# Selecting from point defects in crystals that contain niobium by their substitution energies

The aim of this search is to find which of 15 point defects in crystals that contain niobium has a substitution energy of 4.086 eV, within 0.300 eV. The substitution energy is calculated with PBEsol in the unnamed code for one candidate at a time.

For each candidate, the change in volume per atom is already known from earlier calculations. These values are listed below.

\begin{tabular}{lrrr}
\hline
candidate & crystal structure & defect & change in volume (\%) \\
\hline
TiTaNb2N4 & P3m1 & Sb-doped, cell of 32 atoms & 2.1 \\
NbCu3S4 & P-43m & Ti-doped, cell of 32 atoms & -0.3 \\
TaNbO5 & P2/m & Zr-doped, cell of 28 atoms & 1.4 \\
NbPt2Si3 & Pmc2\_1 & As-doped, cell of 24 atoms & 0.8 \\
HfNb3O8 & Immm & N-doped, cell of 24 atoms & 0.1 \\
BaNb4O6 & P4/mmm & Sr-doped, cell of 44 atoms & -0.5 \\
LiNbO3 & R-3 & S-doped, cell of 40 atoms & 3.6 \\
Nb3S4 & P6\_3/m & Sb-doped, cell of 28 atoms & 4.0 \\
NbMoN2 & P-6m2 & Mn-doped, cell of 36 atoms & -0.2 \\
Zr3NbC2N2 & R-3m & Ta-doped, cell of 32 atoms & -0.1 \\
Nb3Si & Pm-3n & Sb-doped, cell of 32 atoms & 1.5 \\
TiNb2N3 & Cmcm & Bi-doped, cell of 24 atoms & 4.9 \\
TaNb2Co3 & P4/mmm & V-doped, cell of 24 atoms & -1.5 \\
SrNb3O6 & R3m & Y-doped, cell of 70 atoms & -0.2 \\
Nb5C2N3 & P-6m2 & B-doped, cell of 40 atoms & 0.6 \\
\hline
\end{tabular}

The choice was guided by a trend seen in earlier results for point defects in crystals that contain niobium, namely that a larger change in volume per atom mostly comes with a higher substitution energy. As a starting point, Sb-doped Nb3Si is calculated, giving a substitution energy of 0.439 eV. This is too low, so a crystal with a larger change in volume per atom is tried next: Sb-doped Nb3S4, whose change in volume per atom is 4.0 %. It gives 4.213 eV. Since this lies within the tolerance, the crystal in question is the one sought, and the search stops after two runs.